At which strain along [001] under uniaxial stress does the minimum optical phonon frequency of IrO2 (rutile) come to 155.7 cm⁻¹, within 0.8 cm⁻¹? Calculations with LDA, run in SIESTA 5.4.2, are used to answer this. Only the settings -2, -1, 0, +1 and +2 % can be used for runs.

The search begins at 0 %, which gives 165.5 cm⁻¹. The result exceeds the target. To learn the direction, a second run is made at +1 %. It gives 167.2 cm⁻¹.

The direction was wrong. A run on the other side, at −1 %, gives 161.9 cm⁻¹. The last change moved toward the target without reaching it. At −2 %, further along, 156.1 cm⁻¹ is obtained. This is within the tolerance of the target, and the search ends.

The runs are collected in the following table, in the order in which they were carried out.

```
strain (%)  min. optical phonon at Γ (cm⁻¹)
0                                     165.5
1                                     167.2
−1                                    161.9
−2                                    156.1
```